Calculations with PBEsol in VASP are used to determine the biaxial strain in the (0001) plane at which CoPtO2 (R-3m) reaches a Drude plasma energy of 4.42 eV, allowing a deviation of 0.01 eV. Calculations are available only at 0, +1.5, +3 and +4.5 %, so the answer can be given only in terms of these settings.

The first run, at 0 %, gives 4.53 eV.

The opening run used a setting at the limit of the range, and its value turned out to be too high. This left only one side of the range open, so the search moved on to +1.5 %, where the value was 4.51 eV.

Since the step moved towards the target but did not reach it, the next run goes further in the same direction, to +3 %, and returns 4.48 eV.

Continuing in the same direction, since the last step did not go far enough, the next run at +4.5 % gives 4.43 eV.

With this value inside the tolerance, the search is complete, having taken four runs in total.

Taken together, the runs of this section appear in the following table in chronological order.

| strain (%) | Drude plasma energy (eV) |
|---|---|
| 0 | 4.53 |
| 1.5 | 4.51 |
| 3 | 4.48 |
| 4.5 | 4.43 |